The in-plane stress of Nb7Co6 (R-3m) was to be brought to -2.7 GPa, within 0.6 GPa, by choosing the biaxial strain in the (0001) plane. Each run used PBE in Quantum ESPRESSO 7.5. Runs were possible only at -1.5, -0.75, +0.75 and +1.5 %.

At +0.75 %, the first run gave 2.7 GPa. The value so far was too high. Since more stretching needs more tensile stress, the next run used -1.5 %, which gave -6.0 GPa.

From a straight line through the last two points, the target lay at about -0.65 %. A run at the nearest available setting, -0.75 %, returned -2.9 GPa. The tolerance was met at this point, and the search for -2.7 GPa was complete.